Calculations with PBE, run in GPAW 26.7.0, are used here to find the biaxial strain in the (100) plane that brings the volume per atom of Na6IBrO2 (P4/mmm) to 20.29 Å³ within 0.02 Å³. Not every setting is open to calculation. Runs can be carried out at -0.5, 0, +0.5 and +1 % only.

At 0 %, the starting point, the result is 20.43 Å³.

It is well established that stretching a crystal usually gives it more volume. Given that the current value is too high, -0.5 % is the natural next choice, and it yields 20.29 Å³.

Close enough: the search is complete.